# Finding the pressure that sets the Fermi velocity of CuPt (P4/mmm)

For CuPt (P4/mmm), the pressure is adjusted until the Fermi velocity comes to 4.07 ×10⁵ m/s, within 0.01 ×10⁵ m/s. The Fermi velocity is calculated with PBEsol in VASP. Runs are available only at 0, 3, 6, 9 and 12 GPa.

The first run, at 9 GPa, gives 4.05 ×10⁵ m/s.

This is too low. One run does not show which way to go, so a second run is made at 12 GPa. It gives 4.07 ×10⁵ m/s.

This value lies close enough to the target of 4.07 ×10⁵ m/s. The search is complete.